Which pressure gives Si2N2O (Cmc2_1) the band gap we want?

At which pressure does the band gap of Si2N2O (Cmc2_1) reach 5.30 eV, to within 0.03 eV? Calculations with PBEsol in Quantum ESPRESSO can answer that. Runs are possible at 0, 4, 8 and 16 GPa, and at no other settings.

To begin with, a calculation at 0 GPa yields 4.95 eV. With the first run at a limit of the range and its value too low, the remaining candidates all lie on one side. Trying 4 GPa next gives 5.24 eV. That was a move in the right direction, only too short. A run further on, at 8 GPa, yields 5.40 eV. The search ends without a match. The settings 4 GPa and 8 GPa are neighbours, and the target of 5.30 eV lies between their results, yet neither comes within the tolerance. The closer of the two is 4 GPa, with 5.24 eV, and a straight line between the two results reaches the target at about 5.5 GPa.